### Screening crystals that contain nitrogen for a given band gap

We search 12 crystals that contain nitrogen for a band gap of 1.463 eV, within 0.080 eV. Each candidate is calculated in turn with PBE in VASP 6.6.1.

The table below gives the mean nearest-neighbour distance of every candidate. These values come from earlier calculations.

| candidate | structure | mean nearest-neighbour distance (Å) |
|---|---|---|
| Hf2TiNbN4 | Pmn2_1 | 2.20 |
| Al6Sb2P3N | P3m1 | 2.33 |
| Sc8AlGaN10 | R-3m | 2.22 |
| Hf2Ti2CN3 | Pmm2 | 2.18 |
| Sb2AsNF | C2/m | 2.15 |
| Al3GaIn2N6 | P31c | 1.95 |
| AlMoN2 | P3m1 | 1.92 |
| Ga2InBN4 | P3m1 | 1.83 |
| Sc2AlGaB2N6 | Cm | 1.73 |
| CaZnIN | R3m | 2.53 |
| BeSiN2 | I-42d | 1.76 |
| Al2Ga2As2PN | Cm | 2.16 |

For crystals that contain nitrogen, a larger mean nearest-neighbour distance mostly goes with a smaller band gap. The search uses this trend to pick candidates.

The search begins with Al6Sb2P3N, which gives a band gap of 0.000 eV. This is too low. So a crystal with a smaller mean nearest-neighbour distance is next: Al3GaIn2N6, with a mean nearest-neighbour distance of 1.95 Å. It gives 1.418 eV. The crystal matches the target within the tolerance. The search ends.